Let us ask at what biaxial strain in the (010) plane the mean nearest-neighbour distance of Cr3Ru3P2 (Pm) equals 2.321 Å, allowing a tolerance of 0.002 Å. The answer comes from calculations with PET-MAD-S 1.6, made in UPET 0.3.1. Only a discrete set of settings can be examined here, namely -1, 0, +1 and +2 %.

The first run, at 0 %, gives 2.333 Å. The value so far is too high. Since stretching a crystal usually moves its atoms apart, the next setting lies on the side that corrects this, and it is −1 %. It gives 2.321 Å. This is close enough to the target, and no further run is needed.